At which pressure does the minimum direct gap of MgAl2SnO6 (R32) reach 1.74 eV, within 0.01 eV? Calculations with LDA in CP2K 2026.2 answer this. Structure relaxation was done separately, with r2SCAN. Each run must use one of the following settings: 0, 4, 8 and 12 GPa.

A first run at 0 GPa yields 1.68 eV. Result of the first run, at the edge of the range: too low. The search therefore moves to the only side left and runs 8 GPa, obtaining 1.79 eV. Drawing a straight line through the last two runs puts the target at about 4.4 GPa. The run at 4 GPa, nearest to it, gives 1.74 eV. The result lies within the tolerance of the target, and the search stops after three runs.